The aim here is to identify, among 14 crystals of 5 elements, a crystal whose band gap equals 1.0 eV within 0.1 eV. Candidates are calculated one after another with PBE in GPAW 26.7.0. The formation energy of each candidate is known from earlier calculations and is listed below.

| candidate | structure | formation energy (eV/atom) |
|---|---|---|
| SrZrTiFeO6 | F-43m | −2.439 |
| Cs2Y2Cd2Te5Se | Amm2 | −1.155 |
| Sc3ZrHf2FeTe2 | Amm2 | −0.567 |
| Mg4Zn3HgTe6Se2 | Cm | −0.685 |
| Mg2Zn2SiGeO8 | Imm2 | −2.084 |
| AlGaIn2Se4S2 | P1 | −0.563 |
| Al4Si2GeSnO14 | Cm | −2.447 |
| ZrTiSnPbO6 | Pmm2 | −2.369 |
| CoNi6PdSi4Ge4 | Cm | −0.398 |
| Ba2Ca2Li3MgZn4 | Pm | −0.106 |
| YTaSiGeO8 | I-4m2 | −2.606 |
| LaMnTlMoO6 | F-43m | −1.947 |
| Cu2AgTeS3Cl | Cm | −0.219 |
| Ge2BiSbTeSe4 | Cm | −0.207 |

For crystals of 5 elements, earlier results suggest that a higher formation energy usually accompanies a smaller band gap, and the candidates are chosen with this in mind.

The first candidate is Cu2AgTeS3Cl, for which the band gap comes out as 0.8 eV. Being too low, this value points to a crystal with a lower formation energy. CoNi6PdSi4Ge4, with −0.398 eV/atom, is calculated next and gives 0.0 eV. The result for CoNi6PdSi4Ge4 has moved away from the target, contrary to the rule of thumb, which indicates that the formation energy is not the only factor involved. The search nonetheless continues. Since the value falls short of the target, the next candidate should have a lower formation energy. The choice falls on Cs2Y2Cd2Te5Se (−1.155 eV/atom), which gives 1.5 eV. A straight line through the preceding two results meets the target at a formation energy of approximately −0.903 eV/atom. The candidate closest to this is Mg4Zn3HgTe6Se2, with −0.685 eV/atom, and it yields 1.1 eV. This crystal thus satisfies the criterion, and the search ends here.